Determination of the share of Si replaced by Pb at which Si3GeSnC3 (Pmm2) attains a target formation energy

It was to be determined at which share of Si replaced by Pb the formation energy of Si3GeSnC3 (Pmm2) comes to 0.767 eV/atom within 0.040 eV/atom. Calculations were performed with MACE at the MACE-MPA-0 level. Runs are available at 0, 33.3, 66.7 and 100 % only.

The search was started at 0 %. The result was 0.203 eV/atom.

A value below the target was obtained in the first run, which used a setting at one end of the range. The search is therefore continued on the one remaining side, with 66.7 %. The result is 0.779 eV/atom. The target of 0.767 eV/atom is thus met within the tolerance, and the search is ended after two runs.